Which of 11 crystals that contain sodium has a maximum zone-centre phonon frequency without LO shift of 549.66 cm⁻¹, to within 10.00 cm⁻¹? The maximum zone-centre phonon frequency without LO shift is calculated for one candidate after another with PET-MAD-S 1.6 in UPET. For all candidates the mean atomic mass is known in advance, as the table shows.

| candidate | structure | mean atomic mass (u) |
|---|---|---|
| NaAgF2 | P3m1 | 42 |
| NaCuSe | P4/nmm | 55 |
| NaIn2TlC2 | P-6m2 | 80 |
| BaNa4S2Cl2 | P4/mmm | 40 |
| Cs2NaAgF6 | Fm-3m | 51 |
| Na2CuBiF6 | P4/mmm | 43 |
| KNaGeF6 | F-43m | 28 |
| Na3AsS3 | R3c | 34 |
| KNa2S3 | Amm2 | 30 |
| Na6ICl5 | Cmmm | 37 |
| NaAg3I4 | P-43m | 107 |

Guiding the choice is a rule from earlier results for crystals that contain sodium: as mean atomic mass rises, maximum zone-centre phonon frequency without LO shift mostly falls.

Starting with KNaGeF6, the calculation gives 621.50 cm⁻¹. Since the result is too high, BaNa4S2Cl2 is chosen next for its higher mean atomic mass of 40 u, and it gives 319.89 cm⁻¹. Joining the last two results by a straight line gives a mean atomic mass of about 31 u. KNa2S3, with 30 u, is nearest among those left and yields 489.23 cm⁻¹. After three runs, the search has not found the wanted crystal. The results so far, together with the rule that guided the search, place its mean atomic mass between 28 u and 30 u, yet none of the untried candidates falls in that range. The closest result came from KNa2S3, with 489.23 cm⁻¹.